Calculations with PBEsol in Quantum ESPRESSO 7.5, one candidate at a time, are to find which of 14 crystals of space group P2_1/m has a density of 7.2 g/cm³ within 0.2 g/cm³.

The mean atomic mass of each candidate is already known and is listed below.

```
candidate  mean atomic mass (u)
YScO3                     36.37
PbSO3                     57.45
Ga6Se7                    74.70
TiPtSi2                   74.78
BaSO3                     43.48
BaCSIN                    64.46
TaVS5                     56.03
WMo                      139.90
HfTiSe4                   90.37
ZrTiSe4                   75.83
Y2O3                      45.16
ZrTiSiGe                  59.95
Al2Ni                     37.55
BaSb2                    126.95
```

For crystals of space group P2_1/m, earlier results show that a higher mean atomic mass mostly goes with a higher density, and this guides the choice.

1. The search starts with Ga6Se7, which gives 5.9 g/cm³.
2. Since the result is too low, HfTiSe4 is taken next, with its higher mean atomic mass of 90.37 u. It gives 7.2 g/cm³.

With this value inside the tolerance, the search is complete after two runs.